The transverse strain of SnS (Cmcm) depends on the strain along [001] under uniaxial stress. We look for the setting that gives 0.358 %, within 0.070 %. Each run uses rev-vdW-DF2 in VASP 6.6.1. Only a fixed set of settings is available: -2.4, -1.2, +1.2 and +2.4 %.

We start at +1.2 %. The result is −0.348 %.

Here a crystal that is stretched in one direction usually shrinks across it. Our result is too low, so −1.2 % is the sensible next step. It yields 0.359 %. We are within the tolerance now, and the search stops after two runs.